At which thickness of a film with (11-20) faces does the surface energy of Ge3C (P-6m2) come to 0.20 J/m², within 0.01 J/m²? I settle this with PBE calculations in GPAW. The set of settings I can compute is fixed to 3.6, 5.5, 7.3 and 9.1 Å, and no other setting can be checked.

I begin with a run at 7.3 Å and obtain -0.06 J/m². The value is too low, but I do not yet know the direction. At 3.6 Å, I obtain 0.20 J/m². The result lies within the tolerance. I end the search after two runs.